# Worked solution: a target Fermi velocity among crystals of space group P3m1 that contain chlorine

Here I look among 8 crystals of space group P3m1 that contain chlorine for one with a Fermi velocity of 3.60 ×10⁵ m/s within 0.09 ×10⁵ m/s, calculating each candidate in turn with PBE+D3(BJ) in VASP.

Earlier calculations give the mean nearest-neighbour distance of each candidate, as listed below.

| candidate | mean nearest-neighbour distance (Å) |
|---|---|
| HfSbCl | 2.732 |
| NbSbCl | 2.660 |
| InAuAsCl | 2.612 |
| VAsCl | 2.420 |
| NbPCl | 2.495 |
| CdHgAsCl | 2.635 |
| VSbCl | 2.510 |
| NbBiCl | 2.697 |

Earlier results for crystals of space group P3m1 that contain chlorine show that those with a larger mean nearest-neighbour distance mostly have a higher Fermi velocity. I use this to choose the next candidate. For VSbCl, my first candidate, I obtain 1.92 ×10⁵ m/s. The value is too low, so the next candidate is NbBiCl, with a larger mean nearest-neighbour distance of 2.697 Å. It yields 4.30 ×10⁵ m/s. Linear estimate: a mean nearest-neighbour distance of about 2.642 Å. Among the remaining crystals CdHgAsCl is closest, with 2.635 Å, and I find 3.62 ×10⁵ m/s. This crystal is the answer, and I need no further candidates.